The goal is the biaxial strain in the (0001) plane at which MgCdTeS (P3m1) has a band gap of 0.282 eV, to within 0.006 eV. Runs use PBE+SOC in VASP. Settings available for runs: -3.6, -2.4, -1.2 and 0 %. Intermediate values are not covered.

The search begins at 0 %, with a result of 0.395 eV. -1.2 % is tried next and gives 0.370 eV. It was the only direction left, because the first run used an extreme setting and its value was too high.

This moves toward the target without reaching it. Going on to -2.4 % gives 0.333 eV. The last two runs, joined by a straight line, point to about -4.1 %. The closest setting we can use is -3.6 %, giving 0.280 eV. With this result inside the tolerance, the search is complete.

The table below lists all runs described above, in the order in which they were made.

```
strain (%)  band gap (eV)
0                   0.395
-1.2                0.370
-2.4                0.333
-3.6                0.280
```